**Finding the biaxial strain in the (001) plane at which LiScCoH5 (P4/nmm) reaches a chosen minimum direct gap**

The question is at which biaxial strain in the (001) plane the minimum direct gap of LiScCoH5 (P4/nmm) reaches 0.204 eV, to within 0.005 eV. We answer it by calculation with TPSS in Quantum ESPRESSO. The geometry of each crystal comes from an earlier relaxation with PBE. We should keep in mind that runs can only be made at the following settings: -3, -1.5, 0, +1.5 and +3 %.

The first run, at 0 %, gives 0.250 eV. The value is above the target. With a single point the direction is not yet known, so a second run follows at -1.5 %. It gives 0.292 eV. A linear estimate from the last two runs puts the target at roughly +1.6 %. The nearest setting is +1.5 %, which gives 0.216 eV. The last step went the right way but not far enough, so we go on to +3 %. This gives 0.193 eV. No setting delivers a result within the tolerance. The target of 0.204 eV is bracketed by the adjacent settings +1.5 % and +3 %, but neither one is close enough. We therefore report +3 %, with 0.193 eV, as the nearest, and note that a linear estimate puts the target at about +2.3 %.

The following table gathers the runs from the preceding steps, kept in their original order.

| strain (%) | minimum direct gap (eV) |
|---|---|
| 0 | 0.250 |
| -1.5 | 0.292 |
| 1.5 | 0.216 |
| 3 | 0.193 |